The question is at which pressure the lattice parameter a of Ga2B2AsN3 (Pmm2) comes to 3.053 Å, within 0.001 Å. It was answered by calculations with r2SCAN+rVV10 using the unnamed plane-wave code. The settings available for the runs are limited to 0, 1, 2, 3 and 4 GPa.

The calculation at 0 GPa, the first of the series, gave 3.062 Å. Because pressure usually shortens the lattice parameters, a value that is too high indicates on which side the next setting should lie. Accordingly, 1 GPa was tried, with a result of 3.057 Å. A linear estimate from the last two runs places the target near 1.8 GPa. The run was made at 2 GPa, the closest setting available, and gave 3.053 Å. As this falls within the tolerance, no further settings were examined.